**Determination of the shear strain between [010] and [001] at which MgZnSi2N4 (Pc) attains a target minimum direct gap**

The aim was to find the shear strain between [010] and [001] for which the minimum direct gap of MgZnSi2N4 (Pc) equals 5.23 eV to within 0.01 eV. To this end, HSE06@PBE calculations were run with GPAW. All structures had been relaxed previously, using PBE. No runs can be carried out except at 0, +1.8, +3.6 and +5.4 %.

The search was started at 0 %. The result was 5.28 eV. A value above the target was obtained in the first run, which used a setting at one end of the range. The search is therefore continued on the one remaining side, with +3.6 %. The result is 5.23 eV. The target of 5.23 eV is thus met within the tolerance, and the search is ended after two runs.